**The biaxial strain in the (010) plane at which Na2H3CO4F (P2_1/m) reaches a target in-plane stress**

At which biaxial strain in the (010) plane does the in-plane stress of Na2H3CO4F (P2_1/m) come to -2.4 GPa, within 0.2 GPa? Calculations with PBEsol in Quantum ESPRESSO are used to answer this. Calculations are available only at the following settings: -2, -1, +1 and +2 %.

The search begins at +1 %, which gives 1.1 GPa. It is known that more stretching needs more tensile stress. With the current value too high, the next run therefore uses -1 % and returns -1.1 GPa. On a straight line through the two latest runs, the target falls at about -2.2 %. At -2 %, the nearest setting, the value is -2.4 GPa. The result agrees with the target of -2.4 GPa within the tolerance, so the search stops here.